At what biaxial strain in the (11-20) plane does the density of MgNi3O4 (Pm-3m) reach 6.12 g/cm³, to within 0.02 g/cm³? We answer this with calculations using rigid-ion Morse in LAMMPS 22 Jul 2025. We are restricted to the settings -2.4, -1.2, 0, +1.2 and +2.4 %, and no other runs can be performed.

Our first run is made at 0 %, and it gives 5.92 g/cm³.

At this stage the value is too low. It is known that stretching a crystal usually lowers its density, and so the setting -2.4 % should bring the value closer to the target. The run gives 6.11 g/cm³. That is close enough to 6.12 g/cm³ to meet the tolerance, and the search is therefore finished.